### Candidates among crystals of space group P3m1 for a chosen Debye temperature

The aim is to find which of 11 crystals of space group P3m1 has a Debye temperature of 318 K, to within 20 K. The Debye temperature is calculated for one candidate at a time with PET-OMat-S in UPET. For reference, the table below lists the mean nearest-neighbour distance of every candidate from previous calculations.

```
candidate    mean nearest-neighbour distance (Å)
TiMoSi                                     2.525
MgGeN2                                     1.893
In5Ni2Ag2Bi                                2.796
HfTi2W3N6                                  2.179
TiSnPbC                                    2.281
Co2AgIr                                    2.527
Cd2TeSe                                    2.736
Li18Si3Pb5                                 2.684
Zn2CdCuO4                                  2.022
AgRhRu2                                    2.654
TiInAs2                                    2.562
```

In earlier results for crystals of space group P3m1, those with a larger mean nearest-neighbour distance have mostly had a lower Debye temperature. This trend, which holds for crystals of space group P3m1, is used to guide the choice. HfTi2W3N6 is tried first and gives 592 K. The result exceeds the target, so a crystal with a larger mean nearest-neighbour distance is needed. Cd2TeSe, with 2.736 Å, gives 166 K. A straight line through the last two results puts the target at a mean nearest-neighbour distance of about 2.537 Å. Of the candidates left, Co2AgIr comes nearest (2.527 Å), and it gives 329 K. With this result the crystal sought has been found, and the search ends.